A survey of sheets that contain gallium in pursuit of a target electron affinity

One at a time, 8 sheets that contain gallium are examined with HSE06 in VASP 6.6.1 to find a crystal whose electron affinity comes to 4.621 eV, within 0.020 eV. Before these calculations, the structures were relaxed with a different method, PBE.

Earlier calculations provide the band gap of each candidate, as listed below.

```
candidate   band gap (eV)
GaGeBiSe4           1.057
GaP                 2.234
GaAuBr4             1.766
GaInS2              2.780
GaAgBr4             2.636
Ga2In2TeS3          1.951
GaCuBr4             1.743
LiGaCl4             4.782
```

Among sheets that contain gallium, previous calculations indicate that a larger band gap usually goes with a smaller electron affinity. This trend informs which candidate to examine next.

The first candidate is GaAuBr4, whose electron affinity comes out as 4.527 eV.

With the value below the target, GaCuBr4 is chosen for its smaller band gap of 1.743 eV. Its result is 4.582 eV.

Since the value is too low, the next candidate should have a smaller band gap. GaGeBiSe4, with 1.057 eV, gives 4.633 eV.

This is the crystal the search was meant to find, and it took three runs to reach it.